## Matching a desired minimum direct gap within films with (100) faces

Among 8 films with (100) faces, we look for one with a minimum direct gap of 2.147 eV within 0.100 eV. The minimum direct gap is calculated for one candidate at a time with r2SCAN in VASP.

For each candidate, the mean nearest-neighbour distance has been calculated before. These values are summarised in the table that follows.

```
candidate      crystal structure    film  mean nearest-neighbour distance (Å)
CdSeO4(100)               Pmn2_1  13.1 Å                                 1.75
YSc4N5(100)                 C2/m   9.3 Å                                 2.10
Al5As3P2(100)              I-4m2   7.9 Å                                 2.37
Li2CN2(100)               I4/mmm   3.7 Å                                 1.53
Ga2O3(100)                  C2/m  11.9 Å                                 1.87
GaTlSe2(100)              I4/mcm  15.9 Å                                 2.63
CdHg4S5(100)                Imm2   6.2 Å                                 2.50
SiO2(100)                 rutile  10.5 Å                                 1.73
```

The choice of candidates is guided by earlier results for films with (100) faces. In these, the minimum direct gap is mostly smaller when the mean nearest-neighbour distance is larger.

Starting with Li2CN2(100), the result is 4.071 eV. This result is too high, so the next candidate should have a larger mean nearest-neighbour distance. It is YSc4N5(100), with a mean nearest-neighbour distance of 2.10 Å, and gives 0.910 eV. A linear estimate from the last two results places the target near a mean nearest-neighbour distance of 1.88 Å. The closest remaining candidate is Ga2O3(100), at 1.87 Å, which gives 2.875 eV. The search ended without a match after three runs. Based on the results so far and the search rule, the sought crystal should have a mean nearest-neighbour distance between 1.87 Å and 2.10 Å. None of the untried candidates falls in this range. The closest result was that of Ga2O3(100), with 2.875 eV.